Longitudinal speed of sound among crystals that contain indium

We calculate the longitudinal speed of sound of 15 crystals that contain indium one after the other with PET-OMat-S in UPET, until a value lies within 0.100 km/s of 3.583 km/s.

The table below lists the volume per atom of every candidate, taken from earlier calculations.

```
candidate	volume per atom (Å³)
Mg3Zn3In4N8 (C2)	14.23
GaIn4Sb2As3 (Cm)	30.96
Ga3In2As5 (C2)	26.01
In2B2AsP3 (Pm)	18.60
Al3In5Sb6AsP (Pm)	31.68
YIn3 (Cu3Au type)	25.32
YInN2 (P-3m1)	13.89
ScInN2 (P-4m2)	15.38
In8AsN7 (Fmm2)	17.40
Mn4In5Ni (P4/mmm)	17.11
Ga2InSb3 (P6_3mc)	32.24
Sc3Al3Ga3In2BN12 (P3)	12.19
AlIn4AsN4 (Imm2)	16.90
GaIn2Cu3O6 (C2/m)	13.22
InTe (NiAs type)	31.53
```

Among crystals that contain indium, a larger volume per atom has mostly gone with a lower longitudinal speed of sound in earlier results, and the search uses this as a guide.

First, Sc3Al3Ga3In2BN12 is calculated. Its longitudinal speed of sound is 7.408 km/s. Too high. Next is Al3In5Sb6AsP, whose volume per atom is larger at 31.68 Å³. Result: 3.907 km/s. That is too high, so a crystal with a larger volume per atom comes next: Ga2InSb3, with a volume per atom of 32.24 Å³. It gives 3.635 km/s. The search therefore ends: this is the crystal sought.